Using PBE+D3(BJ) in VASP, we look for the biaxial strain in the (001) plane that brings the effective hole mass of W4Se7S (Pm) to 0.87 mₑ, with a tolerance of 0.01 mₑ. The available settings are limited to -1, -0.5, 0, +0.5 and +1 %.

We start at 0 % and get 0.81 mₑ. Too low so far. To see which way the value moves, we make a second run at −0.5 %, which gives 0.85 mₑ. Still short of the target, though closer. Going further, to −1 %, we obtain 0.87 mₑ. The result falls within the tolerance, so the search is finished after three runs.